How to find the biaxial strain in the (0001) plane that gives LiTaO3 (R-3c) a wanted mean nearest-neighbour distance

We want to find the biaxial strain in the (0001) plane at which LiTaO3 (R-3c) has a mean nearest-neighbour distance of 2.027 Å, allowing 0.003 Å either way. Each run is a calculation with PBEsol in VASP. Runs are available at 0, +1.5, +3 and +4.5 % and at no other settings.

Starting at +3 %, the calculation returns 2.012 Å.

The value so far is too low. We know that stretching a crystal usually moves its atoms apart, so the next setting to try is +4.5 %. It gives 2.028 Å.

This lies within the tolerance, so we are done.

Exactly 2.027 Å would come at roughly +4.41 %, as interpolation between the runs shows.